Which of the crystals of space group Imm2 has the wanted lattice thermal conductivity at 300 K

Question: which of 10 crystals of space group Imm2 has a lattice thermal conductivity at 300 K of 50.3 W/(m K), within 2.0 W/(m K)? We calculate the lattice thermal conductivity at 300 K one candidate at a time, using PET-MAD-S 1.6 in UPET. For each candidate, the Debye temperature is known from earlier calculations. The table lists these values.

| candidate | elastic Debye temperature (K) |
|---|---|
| Ga2In3P5 | 333.71 |
| Cu2GeTe3 | 215.65 |
| In5Sb2As3 | 213.31 |
| Al5As4P | 406.07 |
| In3Sb2As | 203.20 |
| GaIn2P3 | 326.43 |
| Al3AsP2 | 475.42 |
| Ga3Sb2As | 273.41 |
| Ga2In3As5 | 265.34 |
| Ga2In3N5 | 456.45 |

For crystals of space group Imm2, earlier results link Debye temperature and lattice thermal conductivity at 300 K. A higher Debye temperature usually means a higher lattice thermal conductivity at 300 K. The choice follows that link. We start with Ga2In3N5. The result is 57.5 W/(m K). This is too high. So we pick a crystal with a lower Debye temperature: Ga2In3P5, at 333.71 K. It gives 35.3 W/(m K). Drawing a straight line through the last two results gives a Debye temperature of about 416.64 K. We pick Al5As4P, whose Debye temperature of 406.07 K is closest. It gives 50.5 W/(m K). This is the crystal the search was after. It took three runs to find it.